The task is to pick out, from 8 crystals of space group P6_3mc, one that has a maximum zone-centre phonon frequency without LO shift of 713 cm⁻¹ within 20 cm⁻¹. We calculate the maximum zone-centre phonon frequency without LO shift for a single candidate at a time with PBE, run in GPAW 26.7.0.

Before we start, it helps to look at what earlier calculations tell us. The following table gives the volume per atom for each candidate.

| candidate | volume per atom (Å³) |
|---|---|
| ZnHgSe2 | 26.982 |
| ZnS | 20.165 |
| Cd3Te2Se | 33.736 |
| LiFeN | 10.927 |
| VGaC2 | 12.518 |
| NbSiC2 | 12.423 |
| TaGaC2 | 13.960 |
| NbGaC2 | 13.879 |

To choose among the candidates, we rely on earlier results for crystals of space group P6_3mc. In those, a larger volume per atom has mostly been accompanied by a lower maximum zone-centre phonon frequency without LO shift. A first calculation for ZnHgSe2 gives 216 cm⁻¹. Since the result is too low, the next candidate should have a smaller volume per atom. NbSiC2, at 12.423 Å³, gives 693 cm⁻¹. With this result we have found the crystal we were after, and no further calculations are needed. In total, the search for 713 cm⁻¹ took two runs.